### Band gap of crystals of space group R3m that contain arsenic and selection of a candidate

The aim is to identify which of 13 crystals of space group R3m that contain arsenic has a band gap of 0.26 eV, within 0.06 eV. The band gap is calculated for one candidate at a time with HSE06+D3(BJ) in VASP. Prior to these calculations, the structures had been relaxed using PBE.

The mean atomic mass of each candidate is already known and is listed below.

```
candidate,mean atomic mass (u)
In2SbAs,106.6
Al2Ga2InAs5,68.3
Al2SbAs,62.7
GaInBiAs,117.1
Al3InSb3As,79.5
Al2AsP,40.0
Al2In2AsP3,56.4
GaInSbAs,95.3
In5As2P3,81.7
AlInSbAs,84.6
Ga2In2AsP3,67.1
Al3InSbAs3,67.8
AlInAsP,61.9
```

Earlier results for crystals of space group R3m that contain arsenic show that those with a higher mean atomic mass mostly have a smaller band gap. This is used to guide the choice of candidates. GaInBiAs was calculated first and yielded 0.00 eV. As the last result is too low, In2SbAs, with a lower mean atomic mass (106.6 u), was calculated next and gave 0.00 eV. Being below the target, the result points to a lower mean atomic mass. For GaInSbAs (mean atomic mass 95.3 u), the calculation gave 0.25 eV. The value falls within the tolerance, so the search was stopped at this crystal.